## Elastic constant C33 among crystals of space group R3m

Our aim was to find a candidate among 10 crystals of space group R3m with an elastic constant C33 within 9 GPa of 390 GPa. The calculations were done one crystal at a time in UPET 0.3.1 with PET-OMat-S.

The table below lists the volume per atom of each candidate, taken from earlier calculations.

| candidate | volume per atom (Å³) |
|---|---|
| AlGa6Sb7 | 30.05 |
| In7AsP6 | 26.89 |
| Al4HgAs4Se | 24.69 |
| MgHg4Te2Se3 | 32.47 |
| Ga3In2Sb5 | 32.68 |
| AlInCdO4 | 12.70 |
| ZnCdSe2 | 26.70 |
| Zn3Hg5Se7S | 27.54 |
| Nb4WCN4 | 11.04 |
| FeCoNiPd | 12.36 |

Our choice was guided by earlier results for crystals of space group R3m, where those with a larger volume per atom mostly have a lower elastic constant C33.

First we calculated MgHg4Te2Se3: 62 GPa.

This is too low, so next we tried a crystal with a smaller volume per atom: Nb4WCN4, whose volume per atom is 11.04 Å³. It gives 388 GPa.

This meets the target: Nb4WCN4 gives 388 GPa, which is close enough to 390 GPa. We needed two runs in total.